## Tuning the electron affinity of Cs2O (R-3m) through the thickness of a film with (11-20) faces

Using VASP 6.6.1 at the r2SCAN level, I search for the thickness of a film with (11-20) faces that brings the electron affinity of Cs2O (R-3m) to 1.01 eV, with a tolerance of 0.01 eV. I could only run calculations at 6.2, 10.3, 14.4 and 18.6 Å, so the answer is restricted to these settings.

I begin at 10.3 Å, where I find 1.07 eV. The value lies above the target. With only one point I cannot tell the direction, so I try 18.6 Å next and obtain 0.99 eV.

Since the results at 10.3 Å and 18.6 Å bracket the target, I choose 14.4 Å, between them, and obtain 1.02 eV. The result agrees with 1.01 eV within the tolerance, which concluded the search. In total I made three runs.